# Screening crystals that contain tellurium by minimum direct gap

We searched 14 crystals that contain tellurium for a minimum direct gap of 0.51 eV within 0.10 eV, running HSE06 in VASP on one candidate at a time. The geometries used here came from an earlier relaxation with r2SCAN.

For guidance, the mean atomic mass was already available for every candidate, as listed.

| candidate | structure | mean atomic mass (u) |
|---|---|---|
| Cd5HgTe4Se2 | P3m1 | 119.2 |
| Pb3TeSe2 | P-3m1 | 151.2 |
| Zn4Te3Se | I-42m | 90.4 |
| HgTe | P3_221 | 164.1 |
| Ga2In6Te7S | Amm2 | 109.6 |
| MgZn5Te6 | Pmm2 | 93.1 |
| Ga2TeSe2 | P1 | 85.0 |
| MgTe | rock salt | 76.0 |
| Cd5Te4S | R3m | 110.5 |
| Mg2Zn3TeS4 | R3m | 50.1 |
| GeSb2Te2S2 | Cm | 90.8 |
| Li2ZrTeO6 | R3 | 32.9 |
| HgCdTe2 | R3m | 142.1 |
| Sn3TeSeS | P3m1 | 99.1 |

We relied on a trend seen earlier for crystals that contain tellurium, where those with a higher mean atomic mass mostly had a smaller minimum direct gap.

First, Zn4Te3Se was calculated and gave 2.10 eV. To bring the value down, we picked HgCdTe2, with a higher mean atomic mass of 142.1 u, and obtained 0.49 eV. This was the crystal the search had been looking for, found after two runs.